**Crystals that contain lanthanum: selection by effective electron mass**

Among 11 crystals that contain lanthanum, one with an effective electron mass of 1.29 mₑ (tolerance 0.04 mₑ) is sought. Candidates are calculated one by one using LAK in VASP 6.6.1. All structures were first relaxed with PBE and then used as input. Table of minimum direct gaps for all candidates, taken from earlier calculations:

```
candidate,structure,minimum direct gap (eV)
LaAl2BiO6,R32,3.452
NaLaHf2O6,Amm2,4.800
LaYSc2O6,R32,4.709
LaLuO3,P3m1,5.073
La2Al3BiO9,Cmmm,4.117
La3Ge2N3O4,I-4m2,1.587
LaLu2YO6,R32,4.776
LaLuAl2O6,R3,5.943
La2LuAlO6,P4/mmm,2.796
LaScAl2O6,P3m1,3.814
La3Ti2N3O4,I-4m2,1.637
```

Guiding rule, from earlier results for crystals that contain lanthanum: the minimum direct gap and the effective electron mass mostly rise together, so a larger minimum direct gap points to a larger effective electron mass.

Run 1: La3Ge2N3O4, 0.32 mₑ.

This is too low, so a crystal with a larger minimum direct gap is next: La2LuAlO6, with 2.796 eV. It gives 0.63 mₑ.

Linear estimate from the last two points: minimum direct gap about 5.370 eV. The closest remaining candidate is LaLuO3, at 5.073 eV, which yields 1.19 mₑ.

By a linear estimate the target corresponds to a minimum direct gap of about 5.480 eV. The nearest remaining candidate, LaLuAl2O6 (5.943 eV), gives 4.65 mₑ.

Status after four runs: no crystal found. The results and the search rule place the minimum direct gap of the wanted crystal between 5.073 eV and 5.943 eV, and no remaining candidate has a minimum direct gap there. Closest so far: LaLuO3, with 1.19 mₑ.